Which of 12 crystals of space group Cm that contain nitrogen has a band gap of 2.47 eV, within 0.20 eV? Band gap is calculated one candidate at a time with mBJ in VASP. Geometries come from an earlier relaxation with PBE. Mean atomic mass is known for all candidates and listed here:

```
candidate    mean atomic mass (u)
ScAlN2                       25.0
Al2B4P5N                     22.2
ZrSiN2O                      32.7
YAl2InAs4N8                  41.8
HfGeN2O                      59.0
AlGaIn6N8                    56.1
Ga6PN5                       43.3
ScAl4GaN6                    25.6
GaAl3N4                      25.8
GaAlN2                       31.2
Sc4AlInN6                    33.8
GaIn3N4                      58.8
```

The choice is guided by earlier results for crystals of space group Cm that contain nitrogen: where the mean atomic mass is higher, the band gap is mostly smaller.

Beginning with ZrSiN2O, the result is 3.83 eV.

The result is too high, so Ga6PN5 follows, its mean atomic mass higher at 43.3 u. Result 0.72 eV.

The last two results, joined by a straight line, reach the target at a mean atomic mass of approximately 37.3 u. The next candidate is therefore Sc4AlInN6 (33.8 u), giving 1.73 eV.

The search stops here. Judging by the results so far and the rule that guided the search, the wanted crystal has a mean atomic mass between 32.7 u and 33.8 u. None of the candidates not yet tried is in that range. The closest so far is Sc4AlInN6, with 1.73 eV.